# Which biaxial strain in the (0001) plane gives BePdF6 (R-3) the wanted volume per atom

I looked for the biaxial strain in the (0001) plane at which the volume per atom of BePdF6 (R-3) comes to 10.742 Å³, within 0.030 Å³, using PBE in Quantum ESPRESSO 7.5. Runs are possible only at -3.6, -2.4, -1.2 and 0 %.

I started at -3.6 %, which gives 10.212 Å³. The value so far is too low. Since stretching a crystal usually gives it more volume, the next run was -1.2 %, which gave 10.563 Å³. From a straight line through the last two points, the target falls at about 0.0 %. At 0 %, the nearest setting, the result is 10.740 Å³. This lies within the tolerance of the target, which ends the search.

The table lists every run from the steps above, in order.

```
strain (%)  volume per atom (Å³)
-3.6                      10.212
-1.2                      10.563
0                         10.740
```